This entry identifies which of 12 films with (001) faces that contain fluorine has an electron affinity of 7.787 eV, within 0.200 eV. It calculates the electron affinity for one candidate at a time with PBEsol in VASP 6.6.1.

The table below lists the band gap for each candidate, taken from earlier calculations.

\begin{tabular}{lrrr}
\hline
candidate & crystal structure & film & band gap (eV) \\
\hline
LiAgF4(001) & P2\_1/c & 12.1 Å & 0.571 \\
RbSO2F(001) & P2\_1/m & 6.8 Å & 4.413 \\
Li2PtF6(001) & P4\_2/mnm & 9.2 Å & 2.396 \\
LiF(001) & rock salt & 10.0 Å & 6.952 \\
Li4NF(001) & I4\_1/a & 9.8 Å & 0.999 \\
KSbF6(001) & Fm-3m & 13.6 Å & 5.258 \\
Ba2Cl3F(001) & – & 9 Å, F at the surface & 4.931 \\
SiGe2F(001) & – & 10 Å, H-capped, F at the surface & 0.577 \\
SrF2(001) & Pnma & 11.1 Å & 6.229 \\
Sr4H7F(001) & – & 14 Å, F at the surface & 2.985 \\
RbF(001) & rock salt & 14.0 Å & 5.025 \\
SnF2(001) & P4\_12\_12 & 10.3 Å & 2.825 \\
\hline
\end{tabular}

The search relies on a trend from earlier results for films with (001) faces that contain fluorine: where the band gap is larger, the electron affinity is mostly smaller. Starting with Sr4H7F(001), the search obtains 1.129 eV. Too low. A candidate with a smaller band gap follows, namely LiAgF4(001) at 0.571 eV, and yields 7.859 eV. The search ends here, after two runs, with this crystal as the answer.